**Finding the number of layers that gives ZrSe2 (CdI2 type) the electron affinity we want**

At what number of layers does the electron affinity of ZrSe2 (CdI2 type) reach 5.179 eV, to within 0.008 eV? In this example we answer that question with r2SCAN calculations in VASP. Note for beginners: the structures were not relaxed with the same method. That step was done beforehand with PBE+D3(BJ). You cannot pick any setting you like, though. A run can be carried out at 1, 2, 3 and 5 layers only.

At 2 layers, the first run comes out at 5.255 eV. Too high, then. One run alone does not show the direction, so we also run at 5 layers, which gives 5.328 eV.

The result moved away from the target, so we turn round and try 1 layer, which gives 5.175 eV. This is within the tolerance, so the search ends here.